### Screening crystals that contain oxygen by Young's modulus

Problem: which of 11 crystals that contain oxygen has a Young's modulus of 85.1 GPa, within 5.0 GPa? The Young's modulus is calculated with MACE-MPA-0 in MACE 0.3.16, one candidate at a time. Previous calculations provide the formation energy of all candidates. They are collected in the following table.

| candidate | structure | formation energy (eV/atom) |
|---|---|---|
| CaRu2PbO6 | Imm2 | −1.50 |
| NbRu3O8 | Cmmm | −1.54 |
| YAl2InO6 | R3 | −2.80 |
| Zr3Hf3N4O6 | Cm | −2.79 |
| RhIr3O8 | Cmmm | −0.95 |
| CaZnPt3O8 | R3m | −1.21 |
| Sc3AlO6 | R-3 | −3.50 |
| ZrHfNbGeO8 | P222 | −2.93 |
| ScGaCu2O4 | P-31m | −1.96 |
| Cd4S3O | Pm-3m | −0.54 |
| Sr2ZnTeO6 | Fm-3m | −2.16 |

Among crystals that contain oxygen, a higher formation energy has mostly gone with a lower Young's modulus in earlier results. The search uses this as a guide.

The search begins with Sc3AlO6, which gives 224.3 GPa. Too high, so a higher formation energy is chosen: RhIr3O8, at −0.95 eV/atom. Result: 208.6 GPa. Too high. Next is a crystal with a higher formation energy, namely Cd4S3O (−0.54 eV/atom), which gives 84.2 GPa. This is the crystal that was looked for. The search took three runs.